The aim is to find, among 15 point defects in crystals that contain sulfur, one with a change in volume per atom of -2.4 %, within 0.2 %. Candidates are calculated one by one with PBE+D3(BJ) in GPAW.

Known values of the distance to the site's neighbours, from earlier calculations:

```
candidate,crystal structure,defect,mean distance to neighbours (Å)
TiS2,CdI2 type,"16.7% Sc, +3% biaxial strain in the (0001) plane",2.5216
HfTiSe2S2,Pm,"Bi-doped, cell of 24 atoms",3.0164
Ga3InTe2S2,P3m1,"Sb-doped, cell of 32 atoms",2.6698
MoSeS,P3m1,"Sb-doped, cell of 36 atoms",2.7053
GeSn4Se5S5,P3m1,20% Cl,2.8327
Sn2TeSeS2,P3m1,"25% Ga, +1% biaxial strain in the (0001) plane",2.9192
Ga4Se3S,P3m1,"Fe-doped, +2% biaxial strain in the (0001) plane, cell of 32 atoms",2.3824
WS2,R3m,25% V,2.3573
ZrSn4Se2S8,P3m1,8.33% Bi,2.7784
W3MoSe6S2,P3m1,16.7% As,2.5846
W4TeS7,P3m1,25% Bi,2.7012
Ga2In2SeS3,P3m1,"Zn-doped, +1.5% biaxial strain in the (0001) plane, cell of 32 atoms",2.4839
MoS2,P6_3/mmc,"I-doped, +1% biaxial strain in the (0001) plane, cell of 24 atoms",2.7871
MoTeS,P6_3mc,"Sb-doped, cell of 24 atoms",2.8146
WMoTe2S2,Pm,25% Sb,2.7286
```

For point defects in crystals that contain sulfur, earlier results link a larger distance to the site's neighbours to a larger change in volume per atom in most cases, which helps pick the next candidate.

Starting with Sb-doped MoTeS gives 3.5 %.

Above the target. Fe-doped Ga4Se3S has a smaller distance to the site's neighbours, 2.3824 Å, and gives -1.4 %.

That is too high, so the next candidate has a smaller distance to the site's neighbours: WS2 with 25% V, at 2.3573 Å. It gives -2.4 %.

This is the crystal that was looked for, so the search ends.